I now ask what biaxial strain in the (110) plane brings the minimum direct gap of SiO2 (rutile) to 8.3 eV, allowing a tolerance of 0.1 eV. To find out, I carried out a series of GLLB-SC calculations in GPAW 26.7.0. Before these calculations, I relaxed the structures with a different method, PBEsol. The available data are limited to the settings 0, +1, +2 and +3 %.

I started the search at +3 %, where the value comes out as 7.6 eV. I began at one end of the range of settings, and the result there was too low. All remaining candidates lie on the opposite side, so the second run uses +2 %. It gives 7.9 eV. A linear estimate from the last two results places the target near +0.7 %. I therefore ran at +1 %, the closest setting available, which gives 8.3 eV. With this result inside the tolerance, no further runs are needed. The search took three runs.